Setting the biaxial strain in the (010) plane for a given minimum direct gap of FeRuS4 (P2/m)

The minimum direct gap of FeRuS4 (P2/m) is to be brought to 1.40 eV, within 0.01 eV, by choice of the biaxial strain in the (010) plane. Runs at several settings are calculated with r2SCAN in GPAW 26.7.0. The crystal structures had been relaxed with PBEsol before these calculations. Runs may be carried out at 0, +0.5, +1 and +1.5 %, and at no other settings.

A first run at 0 % gives 1.53 eV. Too high a value was returned by the first run, made at an extreme setting. This left settings on a single side, of which +0.5 % was taken next. It gave 1.51 eV. The value moved toward the target without reaching it. Going further, to +1 %, gives 1.46 eV. Linear estimation from the last two runs points to about +1.60 %, so +1.5 % is used as the nearest setting. This yields 1.40 eV. The result lies close enough to the target, and no further runs are needed. In total, four runs were made.

The table below lists every run described above, in the order in which it was performed.

```
strain (%)  minimum direct gap (eV)
0                              1.53
0.5                            1.51
1                              1.46
1.5                            1.40
```